Matching a wanted band gap within crystals of three elements

We search 12 crystals of three elements for a band gap of 3.314 eV, allowing 0.200 eV. The band gap of each candidate is computed separately with PBE0@PBE in GPAW. Before these calculations, all structures were relaxed with a different method, PBE.

The table below lists the mean atomic mass of each candidate, which is already known:

```
candidate,mean atomic mass (u)
CsClO4 (F-43m),38.73
CaHI (P6_3/mmc),56.00
HfSiO4 (P2_1/c),45.10
HfSn3C4 (P-43m),72.83
TaBrO2 (P4/mmm),73.21
Y2InN3 (Immm),55.78
CaMgF4 (Pmn2_1),23.40
HfSiO4 (I-4m2),45.10
HfSnO4 (P2_1/c),60.20
KMgF3 (cubic perovskite),24.08
LaYCl6 (P-3),55.06
LuNbO4 (P2_1),55.31
```

Earlier results for crystals of three elements show that those with a higher mean atomic mass mostly have a smaller band gap. This guides the choice of candidates. Starting with CaMgF4, we obtain 9.329 eV. Too high. The next choice is HfSn3C4, whose mean atomic mass of 72.83 u is higher, and its result is 3.307 eV. With this, the crystal that was looked for is found.